Selecting a crystal from crystals of space group P4mm that contain oxygen by its maximum zone-centre phonon frequency without LO shift

We search 13 crystals of space group P4mm that contain oxygen for a crystal with a maximum zone-centre phonon frequency without LO shift of 362 cm⁻¹, accepting deviations up to 9 cm⁻¹. Each candidate is calculated separately with rev-vdW-DF2 in VASP. The table below gives, for each candidate, the mean nearest-neighbour distance obtained in earlier calculations.

```
candidate  mean nearest-neighbour distance (Å)
SnPbO3                                  2.1524
LiSbO2                                  1.9965
PtGeO2                                  2.0756
LiAsO2                                  1.9268
LiPO2                                   1.8411
MgGeO2                                  2.0047
CdSn3O4                                 2.2302
MgCuO2                                  1.9624
SrSnO2                                  2.2886
CdPbO2                                  2.2661
ZnSn3O4                                 2.1570
LiBiO2                                  2.0584
SnPbO2                                  2.2585
```

For crystals of space group P4mm that contain oxygen, earlier results indicate that a larger mean nearest-neighbour distance mostly comes with a lower maximum zone-centre phonon frequency without LO shift, so the next candidate is picked accordingly.

The first candidate is MgCuO2, for which the maximum zone-centre phonon frequency without LO shift comes out as 703 cm⁻¹. The result is above the target, so we continue with SrSnO2, a candidate with a larger mean nearest-neighbour distance (2.2886 Å), and obtain 363 cm⁻¹. This crystal thus meets the target within the tolerance, which concludes the search after two runs.